Which of the crystals that contain zirconium has the electronic permittivity we want

The question was which of 8 crystals that contain zirconium comes to an electronic permittivity of 5.302, within 0.030. I calculated the electronic permittivity one candidate at a time with r2SCAN in the unnamed code.

For each candidate, the minimum direct gap is known from earlier calculations. Here they are:

| candidate | minimum direct gap (eV) |
|---|---|
| ZrTiO4 (I4_1md) | 2.91 |
| ZrHfO4 (P4/mmm) | 3.89 |
| ThZr2O6 (C2/m) | 5.21 |
| Sr2ZrTiO6 (Fm-3m) | 2.91 |
| ZrO2 (Pca2_1) | 4.52 |
| ZrHfO4 (P-4m2) | 4.93 |
| ZrO2 (P4_2/mnm) | 4.13 |
| Zr2N2O (I4/mmm) | 2.39 |

The choice was guided by earlier results for crystals that contain zirconium, where those with a larger minimum direct gap mostly have a lower electronic permittivity.

The first candidate was Sr2ZrTiO6, with an electronic permittivity of 4.804. That is too low, so next I took a crystal with a smaller minimum direct gap: Zr2N2O, whose minimum direct gap is 2.39 eV. It gave 5.296. That matches 5.302, so this crystal is the one the search was after.